Goal: pick, from 10 crystals that contain oxygen, a crystal with a density of 6.8 g/cm³ within 0.2 g/cm³. The density comes from PBE+SOC runs in the unnamed plane-wave code, one candidate at a time. Each candidate's mean atomic mass is already known and appears below.

```
candidate,structure,mean atomic mass (u)
MnO2,CdI2 type,28.98
SnO,zinc blende,67.35
Cu2O,Pn-3m,47.70
Re2SnO4,I4/mmm,79.30
CuCrO2,R3m,36.88
GdO,CsCl type,86.62
KTaO3,cubic perovskite,53.61
BaTiO3,P4mm,46.64
SrTiO3,cubic perovskite,36.70
NiO,rock salt,37.35
```

Among crystals that contain oxygen, those with a higher mean atomic mass mostly have a higher density, according to earlier results. We use this to choose the next candidate.

The search begins with NiO. Its density comes out at 6.5 g/cm³. The result falls short of the target. We move to a higher mean atomic mass and take BaTiO3 (46.64 u), which yields 5.8 g/cm³. The result for BaTiO3 moves away from the target, against the rule of thumb, so mean atomic mass is not the only factor. The search continues. To raise the value, we pick a crystal with a higher mean atomic mass, KTaO3 at 53.61 u. It gives 6.8 g/cm³. This crystal meets the target of 6.8 g/cm³, so the search ends after three runs.